Finding the pressure at which KNaAl2Ge2 (P4mm) has the desired lattice parameter c

The aim is to find the pressure at which the lattice parameter c of KNaAl2Ge2 (P4mm) comes to 7.21 Å, within 0.04 Å. Calculations with PET-OMAD-S in UPET 0.3.1 are used for this. Runs can be carried out at the following settings only: 0, 2, 4, 6 and 8 GPa.

At 0 GPa, the first calculation yields 8.00 Å.

As pressure usually shortens the lattice parameters, and the present result is too high, the setting 2 GPa lies on the appropriate side. Its run gives 7.64 Å.

By a linear estimate from the last two runs, the target lies near 4.4 GPa. The closest available setting, 4 GPa, gives 7.46 Å.

Drawing a straight line through the last two results places the target at about 6.8 GPa. The run is made at 6 GPa, the nearest setting, and gives 7.33 Å.

A linear estimate through the two latest runs gives about 7.8 GPa. The run at the nearest setting, 8 GPa, yields 7.22 Å.

This is within the tolerance, and the search ends here.